This section determines the share of Pb replaced by Sn at which the lattice parameter a of PbO2 (rutile) equals 4.82 Å to within 0.01 Å, using PBE+D3 calculations in CP2K 2026.2. The available runs are restricted to 0, 25, 75 and 100 %, and no intermediate settings can be computed.

The first run, at 75 %, gives 4.88 Å. The value exceeds the target. Since one run does not indicate the direction of change, a second calculation is made at 25 %. It gives 5.01 Å. The straight line through the two most recent results meets the target at roughly 98 %. At 100 %, the nearest setting that can be used, the calculation gives 4.82 Å. This value meets the target of 4.82 Å within the tolerance, and no further run is needed.